Calculations with PBE in SIESTA determine the biaxial strain in the (0001) plane at which MgMoN2 (P6_3/mmc) has a density of 6.082 g/cm³, to within 0.020 g/cm³. The available settings are limited to -2, -1, 0, +1 and +2 %.

The search begins at 0 %, with a result of 6.196 g/cm³. The last result was too high. Given that stretching a crystal usually lowers its density, +1 % is chosen next. It yields 6.093 g/cm³. The target is 6.082 g/cm³, and this result is within tolerance. The search ends after two runs.